Tuning the density of Ge (P6_3/mmc) by pressure

At which pressure does the density of Ge (P6_3/mmc) reach 5.8 g/cm³, within 0.1 g/cm³? PBEsol calculations in VASP are used to find out. Only 0, 1.5, 3 and 6 GPa can be used as settings for the runs.

We start at 0 GPa and obtain 5.3 g/cm³. The value so far is too low. Since pressure raises the density, the next run uses 3 GPa, which gives 5.5 g/cm³.

A linear estimate from the last two points gives about 7.5 GPa. The closest setting available, 6 GPa, gives 5.7 g/cm³. The tolerance is met, and the search concludes.